This search concerns 13 crystals of space group P3m1, of which one with a minimum direct gap within 0.20 eV of 1.55 eV is to be found. Each candidate is evaluated separately in VASP 6.6.1 with HSEsol. The crystal structures used here had previously been relaxed with PBE. The table below lists the candidates together with their mean atomic mass, which is available beforehand.

| candidate | mean atomic mass (u) |
|---|---|
| CdPbTeSe | 132 |
| ZnIn6GeN8 | 59 |
| GaInAsP | 73 |
| ZnCdHgTe3 | 127 |
| Mg2Cd2TeS3 | 62 |
| ScBN2 | 21 |
| ZrTi3O8 | 30 |
| B2SbAs | 55 |
| ZnIn6SiN8 | 56 |
| MgZn2SeS2 | 50 |
| GaSbN2 | 55 |
| Ti3SnO8 | 33 |
| ZnIn6SnN8 | 62 |

For crystals of space group P3m1, earlier results indicate that the minimum direct gap is mostly smaller where the mean atomic mass is higher. The candidates are chosen on this basis.

Starting with Mg2Cd2TeS3, a value of 1.05 eV was obtained. As the last result is too low, MgZn2SeS2, with a lower mean atomic mass (50 u), was calculated next and gave 2.67 eV. A linear estimate from the last two points places the target near a mean atomic mass of 58 u. The closest remaining candidate is ZnIn6GeN8, at 59 u, which yielded 0.56 eV. To bring the value up, the next pick had a lower mean atomic mass. It was B2SbAs, whose mean atomic mass was 55 u, and the result was 1.72 eV. The value falls within the tolerance, so the search was stopped at this crystal.